For GaN (wurtzite) I wanted the strain along [11-20] under uniaxial stress at which the volume per atom reaches 11.37 Å³, within 0.01 Å³. I searched for it with r2SCAN calculations in VASP. Runs can be done at -1.2, 0, +1.2 and +2.4 % and at no other setting.

I began with a run at 0 % and got 11.43 Å³.

The value so far is too high. Since stretching a crystal usually gives it more volume, I moved to -1.2 %, which gave 11.36 Å³.

Since this lies within the tolerance, no further runs were needed. The search took two runs in total.